Selection by maximum atomic spin moment among crystals that contain iridium

The maximum atomic spin moment of 8 crystals that contain iridium is calculated one candidate at a time, with LDA in the unnamed plane-wave code, until one comes within 0.07 μB of 1.19 μB. Earlier calculations give the following values of mean nearest-neighbour distance for the candidates.

```
candidate         mean nearest-neighbour distance (Å)
CoIr3C (P4/mmm)                                2.1066
MnIr (P4/mmm)                                  2.5703
Sr3MgIrO6 (R-3c)                               2.1238
V3IrO8 (P2/m)                                  1.8832
VIrRu2O8 (Pm)                                  1.9022
MnAlNiIr (Pmmm)                                2.5303
FeIr (R-3m)                                    2.5706
Sr3CdIrO6 (R-3c)                               2.1597
```

The choice was guided by a trend found in earlier results for crystals that contain iridium: where the mean nearest-neighbour distance is larger, the maximum atomic spin moment is mostly larger as well.

The search begins with V3IrO8, which gives 0.61 μB.

The value falls short of the target. The next candidate therefore has a larger mean nearest-neighbour distance: CoIr3C, at 2.1066 Å, which gives 1.18 μB.

This crystal is therefore the one sought.